Exercise: matching a band gap within a set of crystals of space group C2/m

The task is to find, among 12 crystals of space group C2/m, a crystal whose band gap is 0.640 eV within 0.100 eV. Each candidate is computed in turn with rSCAN in VASP. All geometries come from an earlier relaxation with PBEsol.

The table gives the known mean atomic mass of the candidates.

```json
[
  {"candidate": "CrAuO2", "mean atomic mass (u)": 70.24},
  {"candidate": "Zr2NbWC4", "mean atomic mass (u)": 63.40},
  {"candidate": "NbPt2Te2Se4", "mean atomic mass (u)": 117.13},
  {"candidate": "GeSn", "mean atomic mass (u)": 95.67},
  {"candidate": "YSc4InN6", "mean atomic mass (u)": 38.97},
  {"candidate": "ZrW2O8", "mean atomic mass (u)": 53.35},
  {"candidate": "ZrHfCo4Si4", "mean atomic mass (u)": 61.78},
  {"candidate": "HfSn3O8", "mean atomic mass (u)": 55.22},
  {"candidate": "HfGa4O8", "mean atomic mass (u)": 45.03},
  {"candidate": "Na2MgGeO4", "mean atomic mass (u)": 25.86},
  {"candidate": "Rb2LuYMg8Sb8", "mean atomic mass (u)": 80.17},
  {"candidate": "Pb5Te2Se3", "mean atomic mass (u)": 152.81}
]
```

Here we rely on earlier results for crystals of space group C2/m, in which a higher mean atomic mass mostly goes together with a smaller band gap.

For HfSn3O8, the first candidate, the result is 2.604 eV. To bring the value down, GeSn is calculated (mean atomic mass 95.67 u, higher): 0.000 eV. A straight line through the last two results puts the target at a mean atomic mass of about 85.73 u. Of the remaining candidates, Rb2LuYMg8Sb8 (80.17 u) comes nearest and gives 0.570 eV. That result matches the target of 0.640 eV, and the search stops after three runs.